### Crystals of space group R3m screened by mean nearest-neighbour distance

Among 14 crystals of space group R3m, a crystal with a mean nearest-neighbour distance of 1.9717 Å, within 0.0400 Å, was sought. Candidates were calculated one after another with PBEsol in VASP.

The mean atomic mass was already known for every candidate, as listed below.

```
candidate,mean atomic mass (u)
Sc3GaIn3N7,46.2
Al8As5P3,42.7
Cd2SnPb2Se5,115.3
Zn3AlGaO6,35.3
RbK3ZnP2,47.2
LiMgMn3ZnO8,27.8
Al4Sb2PN,49.6
AlIn4Sb3As2,100.1
YZnFeO4,39.2
Al2In5Sb2N5,67.3
Zn4PbTe5,110.7
AlIn2B2P5,43.3
PdSnSb2,117.2
Li4ZnGaAg2,47.3
```

In earlier results for crystals of space group R3m, those with a higher mean atomic mass had mostly shown a larger mean nearest-neighbour distance. The candidates were selected on this basis.

The first candidate, Al2In5Sb2N5, gave a mean nearest-neighbour distance of 2.1399 Å.

A result that high called for a lower mean atomic mass. The next candidate, Al4Sb2PN, with a mean atomic mass of 49.6 u, gave 2.3067 Å.

Contrary to the rule of thumb, Al4Sb2PN gave a result further from the target. The mean atomic mass evidently did not decide everything, and the search continued. Since the value was above the target, the search moved to a lower mean atomic mass with LiMgMn3ZnO8, at 27.8 u, which gave 1.9162 Å.

Following a straight line through the two latest results, the target lay at a mean atomic mass of about 30.9 u. Zn3AlGaO6, at 35.3 u, was the nearest of those left and gave 1.9406 Å.

The result matched the target of 1.9717 Å within the tolerance, so this crystal was the one sought.